Finding the share of S replaced by Se at which LuS (rock salt) reaches a target mean nearest-neighbour distance

Finding the share of S replaced by Se at which the mean nearest-neighbour distance of LuS (rock salt) is 2.758 Å, within 0.006 Å, took several r2SCAN calculations in the unnamed plane-wave code, which I describe below. The settings open to us are 0, 25, 50, 75 and 100 %, and no other values can be run.

The first run, at 75 %, gave 2.774 Å. This was above the target, but with only one run I could not tell which direction to take, so I tried 100 % next and got 2.803 Å. A linear estimate from the last two runs gives roughly 61 %, and since 50 % is the nearest available setting, I ran that and obtained 2.744 Å. No setting reached the target in the end. 50 % and 75 % are neighbours among the available settings, and 2.758 Å lies between their results, yet neither result falls within the tolerance. The closer of the two is 50 %, with 2.744 Å, and a straight line between them reaches the target at about 62 %.

All of the runs described so far are listed below, from first to last.

| share replaced (%) | mean nearest-neighbour distance (Å) |
|---|---|
| 75 | 2.774 |
| 100 | 2.803 |
| 50 | 2.744 |